This section finds the pressure at which Co4AsC2Cl (P-6m2) has a density of 7.28 g/cm³, within 0.01 g/cm³. The runs use r2SCAN in VASP. Runs are available only at 0, 2, 4 and 8 GPa.

At 0 GPa, the first run gives 7.13 g/cm³.

The next run uses 2 GPa and gives 7.20 g/cm³. This choice follows from the last result, which was too low, and from the fact that pressure raises the density.

A linear estimate from the last two runs puts the target near 4.3 GPa. The closest available setting is 4 GPa, which gives 7.28 g/cm³.

With this, the target is reached. Three runs were needed in total.